Which of 9 crystals that contain gallium has a minimum direct gap of 3.3 eV, within 0.2 eV? To find out, I calculated the minimum direct gap for one candidate at a time. I used GLLB-SC in GPAW. The atomic positions and cells were relaxed with r2SCAN beforehand. The table below shows the known mean atomic mass of each candidate.

| candidate | structure | mean atomic mass (u) |
|---|---|---|
| Al2GaInP4 | Pm | 45 |
| Al2GaInO6 | R3 | 33 |
| GaAl3N4 | P-43m | 26 |
| YGaP2 | P-4m2 | 55 |
| Al3GaSb2As2 | Pm | 68 |
| Ga2InN3 | P6_3mc | 49 |
| AlGa2InAs4 | P-42m | 73 |
| Sc5GaN6 | Amm2 | 32 |
| Al2GaSbAs2 | I-4m2 | 66 |

The choice of candidate follows earlier results. For crystals that contain gallium, the minimum direct gap mostly falls as the mean atomic mass rises.

The first candidate is Al3GaSb2As2. Its minimum direct gap comes out as 0.8 eV. The value lies below the target. A crystal with a lower mean atomic mass is therefore next. This is Al2GaInP4, at 45 u. The result is 2.5 eV. A linear estimate from the last two results gives a mean atomic mass of about 34 u. The closest remaining candidate is Al2GaInO6, at 33 u. Its result is 5.9 eV. After three runs, no matching crystal was found. The search rule and the earlier results set the expected mean atomic mass between 33 u and 45 u. However, no untried candidate has a mean atomic mass in this interval. The nearest result belongs to Al2GaInP4, with a value of 2.5 eV.